This report tracks a search: we vary the strain along [11-20] under uniaxial stress for LaAlO3 (R-3c) until its minimum direct gap reaches 6.33 eV within 0.02 eV, calculating with PBE0 in VASP. We relax the crystal structures with PBEsol before these calculations. At present the workflow accepts just the settings 0, +0.75, +1.5 and +2.25 %.

At +2.25 %, the first calculation yields 5.94 eV. At the outermost setting the first run gives a value that is too low. The remaining candidates all lie on one side, and the next run, with +0.75 %, gives 6.04 eV. The change goes the right way but does not reach the target yet. A run further on, at 0 %, gives 6.33 eV. The value is close enough to 6.33 eV, so no further runs follow.